Calculations with UPET at the PET-MAD-S 1.6 level are employed to determine the biaxial strain in the (001) plane at which the volume per atom of Cu4AgAs3S4 (Pm) equals 19.62 Å³ within 0.03 Å³. It should be kept in mind that the available settings are limited to -1.5, -0.75, 0, +0.75 and +1.5 %.

A calculation at 0 % provides the starting value of 19.43 Å³.

The result so far was too low, and since stretching a crystal usually gives it more volume, the next run used +0.75 %, which gave 19.57 Å³.

Continuing in the same direction, the next run at +1.5 % returns 19.71 Å³.

No available setting satisfies the target of 19.62 Å³. The results for the adjacent settings +0.75 % and +1.5 % lie on either side of it without coming within the tolerance, and the nearer of them, +0.75 %, gives 19.57 Å³. Interpolating linearly between the two suggests that the target would be reached at about +1.02 %.